**Biaxial strain in the (001) plane as a means of setting the band gap of ZnS (zinc blende)**

We determine the biaxial strain in the (001) plane at which the band gap of ZnS (zinc blende) reaches 2.03 eV to within 0.01 eV, using PBEsol calculations in Quantum ESPRESSO. No settings other than 0, +0.8, +1.6 and +2.4 % were included in the calculations.

A first run is performed at +2.4 % and gives 1.90 eV. With the extreme setting yielding an insufficient value in the first run, the remaining candidates all lie on a single side. The subsequent calculation at +1.6 % returns 1.96 eV.

The last two runs, joined by a straight line, indicate a setting of about +0.67 %. The nearest available choice is +0.8 %, returning 2.03 eV. This value meets the target within the tolerance, and no further calculations are required.

For reference, the complete set of runs is given below in order of execution.

| strain (%) | band gap (eV) |
|---|---|
| 2.4 | 1.90 |
| 1.6 | 1.96 |
| 0.8 | 2.03 |